### Selecting from crystals that contain phosphorus by longitudinal speed of sound

Our task is to find, among 13 crystals that contain phosphorus, a crystal with a longitudinal speed of sound of 5.678 km/s, within 0.100 km/s. Each candidate is calculated in turn with r2SCAN, using the unnamed code. To steer the search we use the mean atomic mass, which is already known for every candidate, as shown in the table below.

| candidate | mean atomic mass (u) |
|---|---|
| Al2In2As3P (Pm) | 67.4 |
| AlGa2In3P6 (P31m) | 58.1 |
| Li4Zn4As3P (P-43m) | 45.4 |
| In4SbAsP2 (Amm2) | 89.7 |
| In3Sb2P (I-4m2) | 103.2 |
| Ga2InAs2P (P3m1) | 72.5 |
| In2SbP (R-3m) | 95.6 |
| NaScZn4P4 (P2/m) | 45.3 |
| Ga6PN5 (P31m) | 43.3 |
| Ba3Na3BiP2 (P-6) | 83.5 |
| B6PN5 (Cm) | 13.8 |
| Al6Sb3As2P (P3m1) | 59.0 |
| Ga2InP3 (P6_3mc) | 57.9 |

Within crystals that contain phosphorus, earlier results show that a lower longitudinal speed of sound is mostly found together with a higher mean atomic mass, and we let this guide the choice.

The first candidate is B6PN5, and the calculation gives a longitudinal speed of sound of 14.658 km/s. This is too high, so a crystal with a higher mean atomic mass is chosen next: In4SbAsP2, with a mean atomic mass of 89.7 u. It gives 4.271 km/s. If we draw a straight line through the last two results, the target falls at a mean atomic mass of roughly 79.4 u. The closest remaining candidate is Ba3Na3BiP2, at 83.5 u, which yields 3.631 km/s. Contrary to the rule of thumb, Ba3Na3BiP2 took us further from the target, which shows that the mean atomic mass does not decide everything. The search goes on. As the last result is too low, we pick Al2In2As3P, whose mean atomic mass of 67.4 u is lower, and find 5.138 km/s. A linear estimate from the last two results places the target near a mean atomic mass of 61.6 u. Among those left, Al6Sb3As2P comes closest with 59.0 u, and the calculation gives 5.509 km/s. The straight line through the two most recent results reaches the target at a mean atomic mass of about 55.2 u. Choosing the nearest remaining crystal, Ga2InP3 with 57.9 u, we find 5.676 km/s. This crystal thus meets the target of 5.678 km/s within the tolerance, and the search is complete after six runs.